Calculations with PBE in VASP are used, one candidate at a time, to find which of 9 crystals that contain cadmium has a formation energy of -1.225 eV/atom to within 0.050 eV/atom.

For each candidate, the mean nearest-neighbour distance is already known from earlier calculations and is given in the following table.

```
candidate     structure  mean nearest-neighbour distance (Å)
MgZn2Cd3O6         P3m1                                 2.06
ZrCd3        Cu3Au type                                 3.13
CdSnSbN            P3m1                                 2.34
Cd10TeSe8S         C222                                 2.67
Mg4CdSe5          I-4m2                                 2.60
MnCdSe2            R-3m                                 2.76
MgCd2O3              Cm                                 2.09
MgCdCo2O4            Pm                                 2.00
Zn5Cd5Se8S2          Cm                                 2.51
```

As earlier results for crystals that contain cadmium show, those with a larger mean nearest-neighbour distance tend to have a higher formation energy, which serves as a guide in choosing candidates.

With MnCdSe2 as the first candidate, the result is -0.422 eV/atom. Next comes CdSnSbN, chosen for its smaller mean nearest-neighbour distance of 2.34 Å because the last result was too high, and it yields 0.382 eV/atom. Contrary to expectation, the value for CdSnSbN moves away from the target. Clearly mean nearest-neighbour distance is not the only factor, and the search continues. To bring the value down, the next candidate is MgCdCo2O4, whose mean nearest-neighbour distance is smaller at 2.00 Å. The result is -1.206 eV/atom. With this result inside the tolerance, the search among crystals ends after three runs.